Using PET-OMAD-S in UPET, we calculate the maximum zone-centre phonon frequency without LO shift of 14 crystals of space group I4mm one at a time until one reaches 222.7 cm⁻¹, within 20.0 cm⁻¹. Earlier calculations give the mean nearest-neighbour distance of each candidate:

```json
[
  {"candidate": "La2Sc2SiSn", "mean nearest-neighbour distance (Å)": 2.9989},
  {"candidate": "Cu2AuPdSn2", "mean nearest-neighbour distance (Å)": 2.6493},
  {"candidate": "HfTiNbC3", "mean nearest-neighbour distance (Å)": 2.1669},
  {"candidate": "TaNbWC3", "mean nearest-neighbour distance (Å)": 2.1773},
  {"candidate": "Hg4PbSe2S3", "mean nearest-neighbour distance (Å)": 2.6632},
  {"candidate": "SrAgGe3", "mean nearest-neighbour distance (Å)": 2.7408},
  {"candidate": "In6BAs2P5", "mean nearest-neighbour distance (Å)": 2.4782},
  {"candidate": "TaNbVC3", "mean nearest-neighbour distance (Å)": 2.1166},
  {"candidate": "Zr2VCN2", "mean nearest-neighbour distance (Å)": 2.1228},
  {"candidate": "MgSnPbS3", "mean nearest-neighbour distance (Å)": 2.5979},
  {"candidate": "ZrIrSi3", "mean nearest-neighbour distance (Å)": 2.4284},
  {"candidate": "CuAgAu", "mean nearest-neighbour distance (Å)": 2.6719},
  {"candidate": "ZrTi3Ge2", "mean nearest-neighbour distance (Å)": 2.6738},
  {"candidate": "CaIrSi3", "mean nearest-neighbour distance (Å)": 2.4925}
]
```

Earlier results for crystals of space group I4mm show that those with a larger mean nearest-neighbour distance mostly have a lower maximum zone-centre phonon frequency without LO shift. We use this to guide the choice. Our first choice, TaNbVC3, yields 761.4 cm⁻¹. The value is too high. Next comes SrAgGe3, whose mean nearest-neighbour distance of 2.7408 Å is larger, and it gives 209.5 cm⁻¹. The search ends at SrAgGe3: it gives 209.5 cm⁻¹, close enough to 222.7 cm⁻¹.